Target: a formation energy of -0.3434 eV/atom, within 0.0500 eV/atom. Candidates: 9 crystals that contain bismuth. Each is calculated in turn with PBEsol in GPAW.

The table lists the known mean atomic mass for each candidate.

```
candidate,structure,mean atomic mass (u)
K2NaBiF6,P4/mmm,42.4
AlBiS3,P2_1/m,66.4
Sc2BiP,R-3m,82.5
Ba2Ca2BiSbS,I4mm,102.5
SrCaCd4Bi4,P2/m,141.3
InNi2AgBi,P3m1,109.8
Ge2BiSb3Te8,Pm,124.3
BaLaBiH8,C2,44.8
LiBiSe2,R-3m,93.5
```

For crystals that contain bismuth, earlier results link a higher mean atomic mass to a higher formation energy in most cases, which helps pick the next candidate.

Ba2Ca2BiSbS comes first. Its formation energy is -1.3708 eV/atom. The last result is too low. A higher mean atomic mass points to SrCaCd4Bi4 (141.3 u), which gives -0.3527 eV/atom. A match. Search finished after two runs.